We want the maximum zone-centre phonon frequency without LO shift of Si3Sn (P-4m2) to equal 421 cm⁻¹, within 2 cm⁻¹. The setting we vary is the biaxial strain in the (001) plane. Each run is a PET-OMat-S calculation in UPET 0.3.1. Keep in mind that only a few settings are available. They are -3, -1.5, 0, +1.5 and +3 %.

Our starting point is 0 %. There the calculation gives 446 cm⁻¹. This value is too high. One run does not tell us which way to go. So we make a second run at −1.5 %, which gives 456 cm⁻¹. The last two runs define a straight line. That line hits the target near +3.8 %. We run at +3 %, the nearest setting, and obtain 421 cm⁻¹. We have hit the target within the tolerance. The search is over.